To find which of 11 zinc-doped crystals reaches a change in volume per atom of -0.78 % to within 0.07 %, candidates were calculated in turn using PET-OMAD-S as implemented in UPET. Earlier calculations give the distance to the site's neighbours for each candidate, as shown below.

| candidate | crystal structure | defect | mean distance to neighbours (Å) |
|---|---|---|---|
| Al2GaInAs3P | Amm2 | Zn-doped, cell of 32 atoms | 2.42 |
| AlGa2PN2 | P3m1 | Zn-doped, cell of 36 atoms | 2.11 |
| Cu2S3O12 | R-3 | Zn-doped, cell of 34 atoms | 2.06 |
| LiMgHgPd | F-43m | Zn-doped, cell of 32 atoms | 2.67 |
| TiAl6Mo | C2/m | Zn-doped, cell of 24 atoms | 2.77 |
| Al2In4PN5 | Cm | Zn-doped, cell of 24 atoms | 2.08 |
| GaInAs2 | P-4m2 | Zn-doped, cell of 32 atoms | 2.46 |
| AlCuO2 | R-3m | Zn-doped, cell of 28 atoms | 1.91 |
| Li2AlGa2Ge | Cm | Zn-doped, cell of 24 atoms | 2.62 |
| Re | hcp | Zn-doped, cell of 36 atoms | 2.76 |
| InSb | wurtzite | Zn-doped, cell of 36 atoms | 2.64 |

The choice was guided by earlier results for zinc-doped crystals, in which a larger distance to the site's neighbours usually accompanied a smaller change in volume per atom.

A calculation for Zn-doped AlGa2PN2, the first candidate, yields 0.23 %. The result lies above the target, and the search moves to a larger distance to the site's neighbours. For Zn-doped Li2AlGa2Ge (2.62 Å) the calculation yields -0.75 %. This crystal is therefore the one that was sought, and the search ended there.